Finding the pressure that gives InP (zinc blende) a set longitudinal speed of sound

The task was to find the pressure that brought the longitudinal speed of sound of InP (zinc blende) to 5.030 km/s, within 0.020 km/s. Calculations were done with PBEsol in Quantum ESPRESSO. The search was limited to the settings for which runs were possible, namely 0, 2, 4 and 8 GPa.

A first run at 0 GPa gave 4.797 km/s. Because the first run, at an extreme setting, already gave a value that was too low, the search could only move in one direction. 2 GPa came next and gave 4.917 km/s.

A linear estimate from the last two runs put the target near 3.9 GPa, so we ran at 4 GPa, the closest setting available. It gave 5.023 km/s. The value was within the tolerance, which ended the search.